The question is which of 10 crystals of space group R-3m reaches a volume per atom of 12.582 Å³ to within 0.500 Å³. Candidates are calculated one after another with PBEsol in VASP 6.6.1.

Already available for all candidates is the mean atomic mass, tabulated below.

| candidate | mean atomic mass (u) |
|---|---|
| AgSbS2 | 73.44 |
| LiFe6Ge4 | 57.50 |
| Sn2Pb3Se5 | 125.39 |
| Ti3Co4Pt | 71.80 |
| Li2Cr3SeO8 | 26.92 |
| BaPbH6 | 43.82 |
| TaMo2B6 | 48.63 |
| CoCu5 | 62.78 |
| Mn3Fe2Co3 | 56.66 |
| CdSnAs2 | 95.24 |

Earlier work on crystals of space group R-3m shows that a higher mean atomic mass is mostly found together with a larger volume per atom, and this is used to direct the search.

First to be calculated is Sn2Pb3Se5, with 27.562 Å³. This is too high, so a crystal with a lower mean atomic mass is taken next: Mn3Fe2Co3, with 56.66 u. It gives 10.832 Å³. A straight line through the last two results puts the target at a mean atomic mass of about 63.85 u. Of the remaining candidates, CoCu5 (62.78 u) comes nearest, and it gives 13.400 Å³. Estimate (straight line through the last two results): mean atomic mass about 60.83 u. Nearest remaining: LiFe6Ge4 (57.50 u). Result: 12.231 Å³. This crystal is therefore the one sought, and no further candidates are examined.